This entry records a search among 8 crystals of space group Pm for one with a minimum direct gap of 1.199 eV, to within 0.040 eV. Candidates are calculated one after another using LDA in GPAW with local orbitals. Structural relaxation was carried out separately, with r2SCAN+D3(BJ), before the present calculations. The mean atomic mass is already known for every candidate and is listed below.

```
candidate    mean atomic mass (u)
Ga3SbTe4Se2                  99.9
Hf2Se3S                     104.3
WMoSe2S2                     83.6
HfPtSe2S2                    99.3
ZrTiP2Cl2                    45.3
ZnSn5O6                      62.9
MgSn5O6                      59.5
W3MoSeS7                     79.2
```

Among crystals of space group Pm, a higher mean atomic mass has in earlier results mostly gone with a smaller minimum direct gap, and the selection is made accordingly.

For ZnSn5O6, the first candidate, the calculation gave 1.661 eV. The result exceeds the target. The next candidate is therefore W3MoSeS7, whose mean atomic mass is higher at 79.2 u. Its result was 1.538 eV. Too high. Following the rule of thumb, HfPtSe2S2 was chosen next for its higher mean atomic mass of 99.3 u, and it gave 0.635 eV. A linear estimate from the last two results placed the target at a mean atomic mass of about 86.7 u. The nearest candidate left was WMoSe2S2 (83.6 u), which gave 1.462 eV. The search ends here without a match. On the results so far and the rule that guided the search, the wanted crystal should have a mean atomic mass between 83.6 u and 99.3 u, yet none of the untried candidates falls in that range. The closest result was that of WMoSe2S2, at 1.462 eV.